On the choice of pressure that gives Si4Ge3Sn2C3 (P3m1) a desired mean nearest-neighbour distance

This section follows a search for the pressure that gives Si4Ge3Sn2C3 (P3m1) a mean nearest-neighbour distance of 2.159 Å, within 0.001 Å, the mean nearest-neighbour distance being calculated with rev-vdW-DF2 in VASP. It should be kept in mind that the available settings are restricted to 0, 1, 2 and 4 GPa, and no calculation can be performed between or beyond them.

We begin at 0 GPa, where the calculation gives 2.182 Å. It is known that pressure usually brings the atoms closer together. With the current value too high, this fixes the side on which the search must continue, and the run with 1 GPa returned 2.177 Å. The last two runs, joined by a straight line, suggest that the target is reached at about 4.6 GPa. We therefore take 4 GPa, the nearest setting, and obtain 2.159 Å. That is close enough to 2.159 Å, so no further run is needed.

The runs described above are collected in the following table in the order in which they were carried out.

| pressure (GPa) | mean nearest-neighbour distance (Å) |
|---|---|
| 0 | 2.182 |
| 1 | 2.177 |
| 4 | 2.159 |